Suppose we need CoNiAs2 (Pmma) with a density of 6.53 g/cm³, within 0.09 g/cm³. Which share of As replaced by P achieves this? Calculations with PBE in VASP will tell. Calculations are available only at the following settings: 0, 25, 50, 75 and 100 %.

To start, we try 50 %, which gives 7.03 g/cm³. This is too high. With one point we cannot tell which way to go, so a second run is made at 75 %. It gives 6.57 g/cm³. We have reached the target of 6.53 g/cm³ within the tolerance, so we stop.